Which of 13 films that contain oxygen has an ionisation energy of 7.782 eV, within 0.200 eV? We calculate the ionisation energy with LDA in Quantum ESPRESSO, one candidate at a time. For each candidate, the mean nearest-neighbour distance is already known from earlier calculations:

```
candidate       crystal structure                    film  mean nearest-neighbour distance (Å)
Ga2O3(100)                   C2/m                   5.9 Å                                1.850
KScO2(11-20)                 R-3m                   4.8 Å                                2.174
Ti3S2O4(001)                    –   9 Å, S at the surface                                1.911
Si4SO7(110)                     –  12 Å, S at the surface                                1.634
HfSiO4(110)              I4_1/amd                   9.2 Å                                1.705
Al2O3(001)                   C2/m                   5.4 Å                                1.739
HfTiO4(010)                    Pc                   4.9 Å                                1.886
TiO2(010)                    Pnma                   7.4 Å                                1.798
ZrSO(001)                   P2_13                   5.6 Å                                2.103
RbScO2(11-20)                R-3m                   4.8 Å                                2.217
AlInCu2O4(010)               C2/m                   4.5 Å                                1.825
LiGaO2(11-20)                R-3m                   8.7 Å                                1.920
ZrO2(001)                  P2_1/c                  10.3 Å                                2.008
```

Earlier results for films that contain oxygen show that those with a larger mean nearest-neighbour distance mostly have a lower ionisation energy, and this guides the choice of the next candidate.

The search starts with AlInCu2O4(010), whose ionisation energy comes out as 4.955 eV.

The result lies below the target. We therefore turn to HfSiO4(110), whose mean nearest-neighbour distance of 1.705 Å is smaller, and obtain 8.182 eV.

From a straight line through the last two results, the target corresponds to a mean nearest-neighbour distance of about 1.720 Å. Of the crystals left, Al2O3(001) (1.739 Å) fits best and returns 6.888 eV.

The results collected so far and the rule behind the search point to a mean nearest-neighbour distance between 1.705 Å and 1.739 Å. The untried candidates do not reach into this window, so the search closes without a find. Of the crystals computed, HfSiO4(110) comes closest, with 8.182 eV.